We look for the biaxial strain in the (100) plane at which the density of NaLiAl2O4 (Pc) reaches 2.66 g/cm³ within 0.01 g/cm³, and answer this with PBE calculations in Quantum ESPRESSO. The available settings are -2, -1, 0, +1 and +2 %, and no others.

The search begins at 0 %, where the result is 2.63 g/cm³. The value so far is too low. Since stretching a crystal usually lowers its density, the next run moves to −2 %, which gives 2.70 g/cm³. Drawing a straight line through the last two results, we expect the target at about −0.9 %. The nearest setting, −1 %, yields 2.66 g/cm³. This is close enough to the target of 2.66 g/cm³, which ends the search after three runs.